Finding a crystal with a set formation energy among crystals that contain calcium

To find which of 11 crystals that contain calcium reaches a formation energy of -2.0850 eV/atom within 0.0800 eV/atom, we ran PBE calculations in VASP 6.6.1, one candidate at a time. Earlier calculations had given the volume per atom for every candidate, as shown in the following table.

| candidate | structure | volume per atom (Å³) |
|---|---|---|
| CaLi4B2O6 | Pnnm | 10.21 |
| CaPbH4 | Pmn2_1 | 13.17 |
| Sr2Ca2Fe4Ge3 | Cmcm | 21.65 |
| CaNiHg | Pnma | 20.98 |
| CaS3 | Pmm2 | 21.95 |
| CaZn5O6 | Cm | 13.20 |
| CaSnSO2 | P4/mmm | 17.05 |
| CaZn2TeS2 | Imm2 | 26.63 |
| Ca6SbAsN2 | Fm-3m | 22.45 |
| Ca2FeSbO6 | P4/mmm | 12.32 |
| SrCaH4 | Pmn2_1 | 13.44 |

Earlier results for crystals that contain calcium showed that those with a larger volume per atom mostly have a higher formation energy. This guided the choice of candidates.

We started with CaPbH4, which gave -0.0325 eV/atom.

The value was above the target. We moved to a smaller volume per atom and took CaLi4B2O6 (10.21 Å³), which gave -2.4793 eV/atom.

From a linear estimate through the last two results, the target lay near a volume per atom of 10.69 Å³. Of the candidates left, Ca2FeSbO6 came closest with 12.32 Å³. It gave -1.9789 eV/atom.

The search was closed after three runs without finding a suitable crystal. To reach -2.0850 eV/atom, the volume per atom would have had to lie between 10.21 Å³ and 12.32 Å³, going by the rule and the results obtained. The untried candidates all fell outside this range. The closest value recorded was -1.9789 eV/atom, for Ca2FeSbO6.